Suppose we need a crystal with a density of 4.00 g/cm³, within 0.20 g/cm³, and we have 12 crystals that contain lithium to choose from. The density is calculated with PET-OMAD-S in UPET, one candidate at a time.

Before calculating anything, we collect the known mean atomic mass of every candidate in a table.

| candidate | mean atomic mass (u) |
|---|---|
| LiYAuP2 (Pmmm) | 71.0 |
| Li4ZnCd3As4 (P-43m) | 60.8 |
| Na3LiCl4 (P-43m) | 27.2 |
| Li9BiSb2 (Immm) | 42.9 |
| LiBeSb (P6_3mc) | 45.9 |
| Li2TaNbSe6 (R-3) | 76.2 |
| Li3MgCd4 (P-4m2) | 61.8 |
| LiBiSe2 (R-3m) | 93.5 |
| Li2Sn (antifluorite) | 44.2 |
| LiMg (WC type) | 15.6 |
| LiGaSb (P6_3/mmc) | 66.1 |
| LiSbS2 (R-3m) | 48.2 |

We can let earlier results guide the search. Among crystals that contain lithium, those with a higher mean atomic mass have mostly also shown a higher density.

The first candidate is Li2TaNbSe6, and the calculation gives a density of 6.09 g/cm³. This is too high, so we next try a crystal with a lower mean atomic mass: LiSbS2, whose mean atomic mass is 48.2 u. It gives 4.04 g/cm³. That is close enough to 4.00 g/cm³, which makes this crystal the one we wanted. We needed two runs to find it.